Here is our question. At which strain along [001] under uniaxial stress does the minimum direct gap of SiO2 (I-42d) reach 5.862 eV, within 0.003 eV? We answer it with PBEsol calculations in Quantum ESPRESSO. Keep in mind that only a few settings are available. They are -2, -1, 0, +1 and +2 %.

We begin at -1 %. The first run gives 5.855 eV. The result is below the target. We do not yet know the direction to move. We try -2 % and get 5.871 eV. Between -2 % and -1 % there are no more settings to try. The target of 5.862 eV sits between their two results. Both results fall outside the tolerance. We report -1 % as the closest, with 5.855 eV. A straight line through both results meets the target near -1.4 %.